Using VASP 6.6.1 with PBEsol, runs for MoO3 (single layer) at different values of biaxial strain in its plane are made until the film height comes within 0.009 Å of 6.180 Å. Of all possible settings, only 0, +0.75, +1.5 and +3 % can be used in a run.

Run 1, at +0.75 %, comes out at 6.222 Å. That is too high, and one run does not show which way to move, so a second run goes at 0 %. It gives 6.271 Å.

From the last two runs, a linear estimate gives roughly +1.39 %. The closest setting that can be run is +1.5 %, and it yields 6.174 Å. That is within tolerance, so the search stops here.